At which strain along [001] under uniaxial stress does the maximum atomic spin moment of SrRuO3 (I4/mcm) come to 1.03 μB, within 0.01 μB? We determine this with PBEsol in GPAW 26.7.0. Only the settings -1, -0.5, 0, +0.5 and +1 % are open to calculation.

A first calculation at 0 % gives 1.09 μB.

Since the result is too high and one run does not fix the direction, a second run follows at −1 %. It gives 1.03 μB. This is close enough to the target of 1.03 μB, which ends the search after two runs.